Using PBE in ABINIT, the strain along [0001] under uniaxial stress is varied until the minimum direct gap of Sc2AlGaO6 (P-6m2) lies within 0.01 eV of 3.53 eV. The crystal structures had been relaxed with PBEsol before these calculations. Runs are possible at -1.6, -0.8, 0, +0.8 and +1.6 % only, so the answer has to be one of these settings.

With the setting at 0 %, the first result is 3.47 eV. This is too low, and one run does not show which way to go, so a second run is made at +1.6 %. It gives 3.34 eV. Drawing a straight line through the last two results puts the target at about −0.74 %. Of the available settings, −0.8 % is nearest, and it gives 3.53 eV. That result lies close enough to 3.53 eV, so no further run is needed.

The table that follows gives every run in the sequence in which it was carried out.

| strain (%) | minimum direct gap (eV) |
|---|---|
| 0 | 3.47 |
| 1.6 | 3.34 |
| −0.8 | 3.53 |